To find a crystal with a formation energy of -0.89 eV/atom, within 0.10 eV/atom, among 9 crystals that contain vanadium, the candidates are calculated successively with r2SCAN+D3(BJ)-ATM in the unnamed code. The volume per atom of each candidate is known from earlier calculations and is listed below.

```
candidate	structure	volume per atom (Å³)
V2Pd3S8	P-3m1	22.442
V2O5	C2/m	11.801
YV2AlO8	I-4	10.457
LuYV2O8	I-4	11.477
YScV2O8	I-4	11.027
Mg4VO5	I4/m	9.390
V8Au	I4/mmm	13.523
V2SeS	P-6m2	14.174
HfTiV2O8	Imm2	10.637
```

Among crystals that contain vanadium, a larger volume per atom has in earlier results mostly gone together with a higher formation energy. The search draws on this tendency. The search begins with YScV2O8, whose formation energy is calculated to be -3.21 eV/atom. Being too low, this value points to a crystal with a larger volume per atom. V2Pd3S8, with 22.442 Å³, is calculated next and gives -0.74 eV/atom. This result is too high, so a crystal with a smaller volume per atom is taken next: V2SeS, with a volume per atom of 14.174 Å³. It gives -0.85 eV/atom. This crystal thus satisfies the criterion, and the search ends here.